Search of crystals of space group I4/mmm by density

Among 12 crystals of space group I4/mmm, which one has a density of 15.2 g/cm³, within 0.5 g/cm³? Calculations with PBE in VASP check one candidate at a time. Each candidate's mean atomic mass is known in advance. It is given below.

```
candidate,mean atomic mass (u)
CdW2,160
Na2P,26
PdCl4,50
GaO3,29
Sc,45
Ga3In2,88
Ti3O,40
Si2Sn5,93
Sr3Ga,83
La5O,118
Ta4Ge,159
W3Bi,190
```

Earlier results for crystals of space group I4/mmm show that a higher mean atomic mass mostly goes with a higher density. We use this to choose.

The calculation for W3Bi comes first. It gives a density of 17.6 g/cm³.

The value is too high. A lower mean atomic mass should help, so we try CdW2 (160 u). It gives 14.9 g/cm³.

The result meets 15.2 g/cm³. This is the crystal we sought, found after two runs.